Goal: among 14 point defects in crystals that contain arsenic, find one whose change in volume per atom is -0.32 %, allowing 0.07 % either way. We run GFN1-xTB in tblite for one candidate at a time. Earlier calculations give the distance to the site's neighbours for each candidate:

```
candidate,crystal structure,defect,mean distance to neighbours (Å)
Al2Ga2As3P,P-4m2,"C-doped, cell of 32 atoms",2.073
Al2Ga3As2P3,Cm,"S-doped, cell of 30 atoms",2.433
In6AsP5,Cm,"Se-doped, cell of 24 atoms",2.690
Ga6BiAs5,Cm,"Ge-doped, cell of 36 atoms",2.499
Al2Ga2SbAs3,C2,"P-doped, cell of 32 atoms",2.398
Al3Ga4As7,Cm,"Ge-doped, cell of 28 atoms",2.616
In6SbAs2P3,P31m,"S-doped, cell of 36 atoms",2.613
Al5Ga3AsP7,R3m,"Zn-doped, cell of 48 atoms",2.529
In3AsP2,Pmm2,"S-doped, cell of 24 atoms",2.609
GaAs,wurtzite,"Al-doped, cell of 48 atoms",2.431
GaAlAs2,Cm,12.5% Si,2.357
Ga2InAsP2,I-4m2,"S-doped, cell of 30 atoms",2.485
Al2Ga5As6P,R3m,"Zn-doped, cell of 42 atoms",2.552
AlGaInAs3,P3m1,"Hg-doped, cell of 24 atoms",2.625
```

Earlier results for point defects in crystals that contain arsenic show that those with a larger distance to the site's neighbours mostly have a larger change in volume per atom. We use that to pick the next candidate.

Our first calculation is for S-doped In6SbAs2P3. The result is 0.40 %. The result is above the target, so we move to a smaller distance to the site's neighbours and try Zn-doped Al5Ga3AsP7, at 2.529 Å. It gives 0.25 %. That is too high. The next candidate, S-doped Al2Ga3As2P3, has a smaller distance to the site's neighbours (2.433 Å) and gives 1.37 %. For S-doped Al2Ga3As2P3, the value went the wrong way despite the rule of thumb. Clearly the distance to the site's neighbours does not tell the whole story, but we keep going. To bring the value down, we choose a crystal with a smaller distance to the site's neighbours, namely C-doped Al2Ga2As3P (2.073 Å). The result is -2.89 %. A linear estimate from the last two results points to a distance to the site's neighbours of roughly 2.290 Å. The closest remaining candidate is GaAlAs2 with 12.5% Si, at 2.357 Å, which gives -0.27 %. This crystal meets the target of -0.32 % within the tolerance, and the search ends.